Which of 11 point defects in crystals that contain molybdenum has a substitution energy of 1.777 eV, within 0.100 eV? We calculate the substitution energy one candidate at a time with r2SCAN+D3(BJ) in GPAW 26.7.0. Below, each candidate is given with its change in volume per atom from prior calculations.

| candidate | crystal structure | defect | change in volume (%) |
|---|---|---|---|
| Mo2Se3S | P3m1 | Sb-doped, cell of 24 atoms | 1.2 |
| Mo2TeSe2S | P3m1 | Sb-doped, cell of 36 atoms | −0.3 |
| ZrMoS4 | P-6m2 | Br-doped, cell of 24 atoms | 1.4 |
| WMoTe2Se2 | P3m1 | V-doped, cell of 24 atoms | −0.5 |
| MoSnS4 | P-6m2 | Bi-doped, cell of 24 atoms | 1.4 |
| WMoS4 | P-6m2 | In-doped, cell of 24 atoms | 3.3 |
| Mo2TeS3 | P3m1 | Re-doped, cell of 24 atoms | 0.4 |
| WMo3Se4S4 | R3m | Sb-doped, cell of 24 atoms | 0.3 |
| TaMoSe2S2 | P-6m2 | Cl-doped, cell of 24 atoms | 0.3 |
| Mo2TeSeS2 | P3m1 | I-doped, cell of 24 atoms | 0.0 |
| TaMoS4 | P-6m2 | I-doped, cell of 24 atoms | 2.0 |

Prior data on point defects in crystals that contain molybdenum link a larger change in volume per atom with a higher substitution energy in most cases. This relation directs the search. For I-doped Mo2TeSeS2, the first candidate, the substitution energy comes out as 1.086 eV. Too low: the next candidate needs a larger change in volume per atom. Re-doped Mo2TeS3, at 0.4 %, yields 1.768 eV. This crystal meets the target of 1.777 eV within the tolerance, so the search stops here.